# Volume per atom of Ge3Sn (P-4m2) as a function of biaxial strain in the (100) plane

Goal: find the biaxial strain in the (100) plane at which Ge3Sn (P-4m2) has a volume per atom of 25.138 Å³, within 0.080 Å³. We use rSCAN calculations in VASP 6.6.1. Values are available at -2, -1, 0, +1 and +2 %. Other settings have no entries.

Run 1 is at 0 %. The result is 25.922 Å³. Because stretching a crystal usually gives it more volume, a value that is too high calls for a move to −1 %. The run with −1 % gives 25.547 Å³.

By a straight line through the last two points, the target lies at about −2.1 %. Nearest setting: −2 %. Result: 25.180 Å³. This matches the target of 25.138 Å³ within the tolerance. The search stops after three runs.